We want to find the pressure at which AlInAsP (Pmm2) has a band gap of 0.94 eV, give or take 0.01 eV. To find it, we run PBEsol in FLEUR. One thing to keep in mind: the structures were relaxed beforehand with a different method, PBE. We can only run the calculation at a fixed set of settings, namely 0, 0.5, 1 and 1.5 GPa.

Our first setting is 0 GPa, and it gives 0.81 eV.
So the opening run was at the edge of the range, and it gave too low a value. There is no room to go further out, which means every remaining candidate is on one side. We take 0.5 GPa next and get 0.85 eV.
A straight line through the last two results hits the target at roughly 1.63 GPa. The nearest setting to that is 1.5 GPa, which gives 0.94 eV.
That meets the target of 0.94 eV within the tolerance. The search took three runs in total.